Finding the biaxial strain in the (001) plane that gives Co11Ru (Pmm2) the wanted density

At which biaxial strain in the (001) plane does the density of Co11Ru (Pmm2) reach 9.519 g/cm³, within 0.020 g/cm³? I answer this question with PBE calculations in the unnamed plane-wave code. The settings at which I am able to carry out runs are -3, -2, -1 and 0 %.

A run at 0 % comes first, and it yields 9.294 g/cm³. My result is too low at this point. Since stretching a crystal usually lowers its density, the next setting should be -2 %. It gives 9.525 g/cm³.

With this I have reached 9.519 g/cm³ within the tolerance, after two runs in all. To hit 9.519 g/cm³ exactly, interpolation between the runs points to about -1.95 %.